Picking one of the crystals that contain fluorine by its band gap

Our question: which of 8 crystals that contain fluorine has a band gap of 4.157 eV, within 0.200 eV? We calculate the band gap for one candidate at a time, with PBE in CP2K 2026.2. A note on structures. These were relaxed with rev-vdW-DF2 before the calculations here.

To guide the choice, we use the mean atomic mass. It is known for all candidates, as listed below.

```
candidate	mean atomic mass (u)
WO2F2 (Pmc2_1)	51
GeF2 (Pnma)	37
PTeF (P-6m2)	59
GeF2 (rutile)	37
GeF2 (fluorite)	37
NbPF (P-6m2)	48
GeF2 (P2_12_12_1)	37
MoPF (P-6m2)	49
```

Among crystals that contain fluorine, a higher mean atomic mass mostly goes with a smaller band gap. This guides our choice.

Our first calculation is for WO2F2. It gives 2.038 eV. Since the value is too low, a crystal with a lower mean atomic mass is chosen next. This is GeF2 (Pnma), with 37 u, and it gives 4.148 eV. We have found the crystal we were looking for. The search is over.